The search described here concerns the share of Ge replaced by C at which the mean nearest-neighbour distance of Si4Ge5Sn (Imm2) attains 2.479 Å, allowing a deviation of 0.030 Å. It relies on calculations with GFN1-xTB, run in tblite. Only the settings 0, 40, 60 and 100 % are accessible to calculation.

The starting point is 40 %, which gives 2.115 Å. This value is too low, and a single run does not indicate in which direction to proceed. A second run is therefore made at 100 %, giving 1.923 Å.

The last step went in the wrong direction. The next run is therefore made at 0 %, on the other side, and gives 2.463 Å. The target is thereby reached within the tolerance, and the search closes after three runs.